**Locating the pressure at which Li5BrCl4 (I4/mmm) reaches a set band gap**

For Li5BrCl4 (I4/mmm), we look for the pressure at which the band gap equals 6.266 eV to within 0.002 eV. Each run uses PW91 in VASP 6.6.1. Runs are possible only at 0, 4, 8, 12 and 16 GPa, so the answer is limited to these settings.

The search begins at 0 GPa, which gives 5.647 eV. Run one was made at the edge of the available settings. Its value was too low, which leaves settings on one side only. Setting 8 GPa comes next and gives 6.244 eV. The last step went the right way but not far enough, so we continue to 16 GPa. It gives 6.269 eV. The target lies between the results at 8 GPa and 16 GPa, so we run at 12 GPa, which lies between them. It gives 6.260 eV. No setting meets the tolerance. The target of 6.266 eV lies between the results for 12 GPa and 16 GPa, which are neighbouring settings, but neither is close enough. The nearer one is 16 GPa, with 6.269 eV. A straight line between the two results reaches the target at about 14.7 GPa.